The task was to set the biaxial strain in the (0001) plane so that WN (P6_3mc) had a volume per atom of 9.911 Å³, within 0.020 Å³. Calculations with PBEsol in VASP answered it. Runs were possible only at -0.8, 0, +0.8 and +1.6 %.

We started at 0 %. The result was 10.006 Å³.

The current value was too high. The next step followed from the fact that stretching a crystal usually gives it more volume. We chose -0.8 %. It gave 9.901 Å³. This was within the tolerance. The search stopped.